This section determines the biaxial strain in the (0001) plane that brings the density of TaMoS4 (P-6m2) to 6.51 g/cm³, to within 0.03 g/cm³, using PBE+D3(BJ) as implemented in GPAW 26.7.0. Calculations are available only at the settings -2.4, -1.2, 0, +1.2 and +2.4 %.

At +2.4 %, the first calculation yields 5.96 g/cm³. At this stage the value was too low. It is known that stretching a crystal usually lowers its density. The search therefore turned to +1.2 %, and the result was 6.09 g/cm³. A straight line through the last two runs reaches the target at about −2.7 %. The nearest available setting is −2.4 %, which gives 6.49 g/cm³. That result is within the tolerance, and the search is complete after three runs.